### Search for a target minimum direct gap among crystals of space group R3m

To find which of 15 crystals of space group R3m reaches a minimum direct gap of 0.976 eV to within 0.080 eV, candidates were calculated in turn using LDA as implemented in CP2K.

Earlier calculations give the formation energy for each candidate, as shown below.

| candidate | formation energy (eV/atom) |
|---|---|
| MgAlGa3CdSe8 | −0.6312 |
| Ga3B2P5 | −0.1976 |
| Al4Sb3As | −0.2430 |
| SiGe9 | 0.0089 |
| ZnS | −0.9443 |
| Al2Ga3N5 | −1.1818 |
| NaYAsBr | −1.4745 |
| Al4GaN5 | −1.5692 |
| SiPbAsP | 0.0600 |
| GeSnSeS | −0.3464 |
| ScInCdO4 | −2.3049 |
| ScSb3Te2Se4 | −0.5075 |
| SnPbSeC | 0.6177 |
| Zn2Cd5S7 | −0.7180 |
| MoTe2 | −0.2089 |

The choice was guided by earlier results for crystals of space group R3m, in which a higher formation energy usually accompanied a smaller minimum direct gap.

The search begins with MoTe2, which gives 1.124 eV. Since the value exceeds the target, the next candidate is Ga3B2P5, whose formation energy is higher at −0.1976 eV/atom. Its result is 1.016 eV. Its result meets the target of 0.976 eV within the tolerance, which identifies it as the crystal sought.